Among 16 crystals that contain tantalum, one with a density of states near the Fermi level of 0.324 states/eV per atom is sought, within 0.020 states/eV per atom. The density of states near the Fermi level comes from PBEsol runs in Quantum ESPRESSO, one candidate after the other. Known values of the volume per atom, from earlier calculations:

| candidate | volume per atom (Å³) |
|---|---|
| Zr2TaC2N (P-3m1) | 11.77 |
| TaC (P3m1) | 13.72 |
| TaWC (P3m1) | 12.91 |
| Ta2CrSi6 (C222) | 13.51 |
| TaWCN (P-6m2) | 10.54 |
| TaMo3 (Cmmm) | 15.85 |
| TaW2CN2 (Amm2) | 10.36 |
| TiTaMo2 (Cmm2) | 15.99 |
| TiTaC2 (R-3m) | 10.44 |
| Ti2Ta2NiRu5 (P4mm) | 14.27 |
| TaWMoC2 (R3m) | 11.82 |
| Ta2Nb2WC5 (R-3m) | 10.81 |
| TaAlCo (Cmmm) | 13.89 |
| LiTaF3 (P6_3/mmc) | 17.09 |
| TaNbVC3 (I4mm) | 10.36 |
| Ta3Mo5 (Pmmm) | 16.05 |

In earlier results for crystals that contain tantalum, volume per atom and density of states near the Fermi level mostly rise together. A candidate with a larger volume per atom is therefore expected to have a higher density of states near the Fermi level. For TaAlCo, the first candidate, the density of states near the Fermi level comes out as 0.783 states/eV per atom. The result exceeds the target, so a crystal with a smaller volume per atom follows. TaW2CN2, with 10.36 Å³, gives 0.331 states/eV per atom. That matches 0.324 states/eV per atom within the tolerance. The search stops after two runs.